This entry searches 13 crystals of three elements for a maximum zone-centre phonon frequency without LO shift of 242 cm⁻¹ within 20 cm⁻¹. Each candidate is calculated in turn with PET-OMat-S in UPET. Earlier calculations provide the bulk modulus for all candidates, as shown here.

```
candidate,bulk modulus (GPa)
Fe2PdPt (Pmm2),127.3
Ti5MoN6 (C2/m),269.0
Zr3Ti2Ge3 (P6_3/mcm),122.2
Zr3CN2 (P-3m1),225.4
GdMgIr4 (F-43m),194.6
NbV3C4 (Cmmm),270.8
Cr2W3N5 (P-6m2),232.4
Ta3NbC2 (P3m1),226.5
ZrPdGe (half-Heusler),124.6
ScAlSb2 (P3m1),42.4
Cu3Sn2Sb2 (Cm),68.0
TaVC2 (P-6m2),231.8
MgHgS2 (P-4m2),52.3
```

In earlier results for crystals of three elements, those whose bulk modulus is higher mostly have a higher maximum zone-centre phonon frequency without LO shift. The selection follows this rule, restricted to crystals of three elements. The first candidate is Cr2W3N5, with a maximum zone-centre phonon frequency without LO shift of 552 cm⁻¹. The next candidate, ZrPdGe, has a lower bulk modulus of 124.6 GPa and gives 206 cm⁻¹. The last two results, joined by a straight line, point to a bulk modulus of about 135.8 GPa. Of the remaining crystals, Fe2PdPt (127.3 GPa) is nearest, with 239 cm⁻¹. This matches the target of 242 cm⁻¹ within the tolerance, so the crystal is the one looked for.